## Search for the thickness of a film with (11-20) faces that gives NaLaSeO (R3m) the wanted ionisation energy

The aim is to find the thickness of a film with (11-20) faces at which NaLaSeO (R3m) has an ionisation energy of 4.6 eV (within 0.1 eV), using PBE calculations carried out with VASP. Only the settings 4, 8, 12 and 16 Å were accessible in the calculations.

Starting at 12 Å, the calculation yields 4.1 eV. To see which way to move from a value that is too low, the setting is changed to 16 Å, where the result is 3.9 eV. Going the other way, to 4 Å, yields 4.8 eV. A run at 8 Å, between 4 Å and 12 Å, whose results enclose the target, gives 4.6 eV. This lies within the tolerance, so the search ends here.